Using MACE-MPA-0 in MACE 0.3.16, we look for the biaxial strain in the (100) plane that brings the volume per atom of ZnGeSn2O4 (Cm) to 16.630 Å³, within 0.070 Å³. Keep in mind, though, that runs are possible at -2.4, -1.2, 0, +1.2 and +2.4 % and nowhere in between.

We start at 0 %, which gives 17.000 Å³. What we have so far is too high. Physics helps here: stretching a crystal usually gives it more volume. Following that, the next setting is -2.4 %, and it gives 16.289 Å³. From the last two runs, a straight line suggests about -1.2 %. So -1.2 % is next, being the nearest we have, and it comes out at 16.639 Å³. So we have hit the target of 16.630 Å³ within the tolerance, and it took three runs in total.